**In search of the right thickness of a film with (110) faces: the minimum direct gap of GaN (zinc blende)**

At which thickness of a film with (110) faces does the minimum direct gap of GaN (zinc blende) reach 1.552 eV, within 0.009 eV? Calculations with LDA in CP2K 2026.2 are used to answer this question. The geometries were not optimised in these calculations but taken from an earlier relaxation with PBEsol. Calculations are available only at the following settings: 6.4, 7.9, 9.5 and 11.1 Å.

A first calculation at 6.4 Å yields 1.733 eV.

Since the first run already used an extreme setting and its result came out too high, there was no choice about the direction of the next step. That step was 7.9 Å, with a result of 1.622 eV.

The last step went the right way but not far enough, so the next run is at 9.5 Å, further on. It gives 1.613 eV.

Direction correct, distance too short: the next run goes on to 11.1 Å and gives 1.553 eV.

With this result inside the tolerance, the search is complete after four runs.